# Adjusting the biaxial strain in the (0001) plane to give AlN (wurtzite) a chosen volume per atom

Here I looked for the biaxial strain in the (0001) plane that gives AlN (wurtzite) a volume per atom of 11.125 Å³, allowing a deviation of 0.030 Å³. All runs used rev-vdW-DF2 in CP2K. One thing to be aware of is that the setting cannot be varied freely. Runs are possible at 0, +1.2, +2.4 and +3.6 % and at no other values.

Starting at 0 %, the value is 10.578 Å³. The current result is too low, and stretching a crystal usually gives it more volume. Putting those two together, the next setting to try was +1.2 %. It gave 10.763 Å³. Drawing a straight line through the last two results puts the target at roughly +3.5 %. The closest setting I could use is +3.6 %, and it gives 11.115 Å³. Since this is within the tolerance, the search is finished, with three runs in total.